I used GLLB-SC in GPAW 26.7.0 to find which of 9 crystals that contain germanium reaches a band gap of 7.0 eV. The tolerance was 0.2 eV, and each run covered one candidate. The geometries come from an earlier relaxation with rev-vdW-DF2. That is not the method behind the values here. For all candidates, the mean atomic mass is known beforehand:

```
candidate          mean atomic mass (u)
GeSnSeS (P2_1/m)                   75.6
GeO (Pbcm)                         44.3
Ge4Se3S (R3m)                      69.9
Ge2SbAsS5 (P3m1)                   55.8
BaGeCl4 (P4/nmm)                   58.6
MgGeF4 (Pmn2_1)                    28.8
Ge2Sb2Se5 (P-3m1)                  87.1
Ge4TeSeS2 (Cm)                     70.2
GeSnO2 (Aem2)                      55.8
```

Earlier results tell us something about crystals that contain germanium. When the mean atomic mass is higher, the band gap is mostly smaller. I relied on that.

I started with GeO, which gives 3.7 eV.

Too low, so I picked MgGeF4, whose mean atomic mass is lower at 28.8 u. Its result is 6.9 eV.

So this is the crystal that meets 7.0 eV.